Calculations at the PET-MAD-S 1.6 level in UPET were used to locate the pressure at which CoGe (P2_13) attains a maximum zone-centre phonon frequency without LO shift of 319.4 cm⁻¹, to within 1.0 cm⁻¹. Runs can be carried out only at 0, 2, 4, 6 and 8 GPa, with no intermediate settings.

We began at 0 GPa, which yields 293.9 cm⁻¹. With the first run placed at one end of the range of settings and its result too low, all remaining candidates lie on a single side. Among them, 4 GPa comes next, and it gives 306.8 cm⁻¹. The linear estimate based on the last two runs is about 7.9 GPa, and the closest setting that can be used, 8 GPa, gives 319.3 cm⁻¹. Since this is within the tolerance, the search is complete after three runs.

Each of the runs mentioned above appears in the table below, which preserves the order of execution.

```json
[
  {"pressure (GPa)": 0, "max. phonon at Γ, no LO shift (cm⁻¹)": 293.9},
  {"pressure (GPa)": 4, "max. phonon at Γ, no LO shift (cm⁻¹)": 306.8},
  {"pressure (GPa)": 8, "max. phonon at Γ, no LO shift (cm⁻¹)": 319.3}
]
```